Target: a shear modulus of 90.24 GPa, within 2.00 GPa. The candidates are 13 crystals that contain palladium. We run PET-OMat-S calculations in UPET, one crystal after another. We already have volumes per atom for all candidates from earlier calculations. They are listed below.

| candidate | volume per atom (Å³) |
|---|---|
| Ni4PdPt3Si8 (Pm) | 13.764 |
| Pd3Pt2 (C2/m) | 15.357 |
| Fe5Co4Pd (P4/m) | 12.004 |
| CoNi4PdSi12 (Cmmm) | 13.638 |
| TaNb2PdSi4 (Pm) | 15.569 |
| CoPd2Si6 (I4/mmm) | 14.969 |
| Fe2CoPd (Pmma) | 12.726 |
| MnFe2Ni8Pd (P4mm) | 11.509 |
| Co10NiPd (P3m1) | 11.270 |
| Fe2Co3Ni3Pd (P31m) | 11.212 |
| CoNi2Pd (P4/mmm) | 11.998 |
| PdPt (P4/mmm) | 15.386 |
| CaCoPdP2 (I-4m2) | 15.581 |

We pick candidates using earlier results for crystals that contain palladium. In that group, a larger volume per atom mostly means a lower shear modulus. For Fe2CoPd, the first candidate, we get 53.62 GPa. Since the value is too low, we look for a smaller volume per atom. Fe2Co3Ni3Pd has 11.212 Å³. It gives 97.79 GPa. A straight line through the last two points hits the target near a volume per atom of 11.471 Å³. The best remaining match is MnFe2Ni8Pd, at 11.509 Å³. Its result is 89.23 GPa. This crystal matches the target within the tolerance. The search is done.